Which of 11 crystals that contain tantalum has a formation energy of -3.30 eV/atom, within 0.05 eV/atom? We calculate the formation energy one candidate at a time with PBEsol in VASP.

Previous calculations supply the mean nearest-neighbour distance for all candidates. We list them here.

| candidate | mean nearest-neighbour distance (Å) |
|---|---|
| Ta4Nb2C2N (P1) | 2.155 |
| Hf6Ta2Si2GeC (C2) | 2.603 |
| Y2TaNbO8 (C2) | 1.959 |
| TaAl5 (P6_322) | 2.778 |
| TaWCN (P-6) | 2.067 |
| TaNb3C4 (Pm-3m) | 2.223 |
| TaAlOs2 (Heusler) | 2.672 |
| Ta5NbN3 (Cm) | 2.138 |
| HfTa2NbMo4 (P4/mmm) | 2.775 |
| Ta2BiPSe4O4 (Cm) | 2.117 |
| ZrTa3Si4 (Pmmm) | 2.614 |

We choose candidates using a trend from earlier results for crystals that contain tantalum: where the mean nearest-neighbour distance is larger, the formation energy is mostly higher.

1. The first candidate is Hf6Ta2Si2GeC, and its formation energy comes out as -0.53 eV/atom.
2. This is too high, so we move to a crystal with a smaller mean nearest-neighbour distance: Y2TaNbO8, with 1.959 Å. It gives -3.33 eV/atom.

This crystal meets the target of -3.30 eV/atom, so the search ends after two runs.